## A target density of states near the Fermi level among crystals of space group P4mm that contain boron

Among 9 crystals of space group P4mm that contain boron, which has a density of states near the Fermi level of 0.412 states/eV per atom? We accept a deviation of 0.010 states/eV per atom. The density of states near the Fermi level comes from PBEsol calculations in VASP, one candidate at a time.

As a guide, here is the known mean atomic mass of every candidate.

```json
[
  {"candidate": "ScCoBC", "mean atomic mass (u)": 31.7},
  {"candidate": "YFeBC", "mean atomic mass (u)": 41.9},
  {"candidate": "ScFeBC", "mean atomic mass (u)": 30.9},
  {"candidate": "CaZrPt6B", "mean atomic mass (u)": 145.8},
  {"candidate": "CaZrNi6B", "mean atomic mass (u)": 54.9},
  {"candidate": "LuFeBC", "mean atomic mass (u)": 63.4},
  {"candidate": "ZrFeBC", "mean atomic mass (u)": 42.5},
  {"candidate": "SmB5C", "mean atomic mass (u)": 30.9},
  {"candidate": "ScMnBC", "mean atomic mass (u)": 30.7}
]
```

In crystals of space group P4mm that contain boron, a higher mean atomic mass tends to come with a lower density of states near the Fermi level. Earlier results show this, and it steers the next pick.

1. ZrFeBC is tried first. Its density of states near the Fermi level is 0.453 states/eV per atom.
2. That is too high. So we take a crystal with a higher mean atomic mass: CaZrNi6B, at 54.9 u. It gives 0.415 states/eV per atom.

This is the crystal we looked for.